A maximum zone-centre phonon frequency without LO shift of 393.25 cm⁻¹, within 20.00 cm⁻¹, is sought among 11 crystals of four elements. The maximum zone-centre phonon frequency without LO shift of each candidate is obtained separately from a MACE-MPA-0 calculation in MACE 0.3.16. For each candidate the mean nearest-neighbour distance is already known from earlier calculations, and these values are collected in the following table.

| candidate | structure | mean nearest-neighbour distance (Å) |
|---|---|---|
| InNi2CuSb | P3m1 | 2.5330 |
| ScInAu2S4 | P222_1 | 2.3832 |
| ZnAl2SnO6 | P-6m2 | 1.9677 |
| FeCoIrSi | F-43m | 2.5253 |
| ScTaGa2Pd2 | Pmc2_1 | 2.6029 |
| ScZnGaC2 | P-4m2 | 2.2382 |
| GaIn5As3N3 | Cm | 2.2601 |
| YScFe2O6 | P-3m1 | 2.0394 |
| ZnCu2SnO4 | I-4 | 2.0296 |
| ZrHf2SiS8 | Cm | 2.3748 |
| Cd4Te2SeS | R3m | 2.7143 |

Earlier results for crystals of four elements show that those with a larger mean nearest-neighbour distance mostly have a lower maximum zone-centre phonon frequency without LO shift, and this guides the choice of candidates.

The crystal ScTaGa2Pd2 comes first, and its maximum zone-centre phonon frequency without LO shift turns out to be 247.32 cm⁻¹.

As the result is too low, the search moves to a smaller mean nearest-neighbour distance and takes ScInAu2S4 (2.3832 Å), which comes out at 347.07 cm⁻¹.

Following a straight line through the last two results, the target should lie at a mean nearest-neighbour distance of about 2.2815 Å. The nearest candidate still available is GaIn5As3N3, with 2.2601 Å, and it gives 444.21 cm⁻¹.

The last two results, taken on a straight line, point to a mean nearest-neighbour distance of about 2.3247 Å, so ZrHf2SiS8 is chosen, whose mean nearest-neighbour distance of 2.3748 Å is closest among those left. It gives 433.19 cm⁻¹.

After four runs, the closest result remains that of ZrHf2SiS8, at 433.19 cm⁻¹. The search rule and the values obtained so far indicate that the wanted crystal has a mean nearest-neighbour distance between 2.3748 Å and 2.3832 Å, and as no untried candidate lies in that range, the search ends without a match.